The task was to find, by calculation with PBEsol in GPAW, the share of S replaced by Se at which WMoTeS3 (single layer) has a mean nearest-neighbour distance of 2.468 Å within 0.005 Å. I should say that runs are possible at 0, 33.3, 66.7 and 100 % and at nothing in between.

The first run, at 66.7 %, gave 2.485 Å.

That is too high, and from one run alone it isn't clear which way to go, so the second run was at 0 %. It gave 2.439 Å.

A linear estimate from the last two runs gives about 42 %. The next run was therefore at 33.3 %, the nearest available setting, with a result of 2.467 Å.

That meets the target within the tolerance, so there was no need to go further. In all, the search used three runs.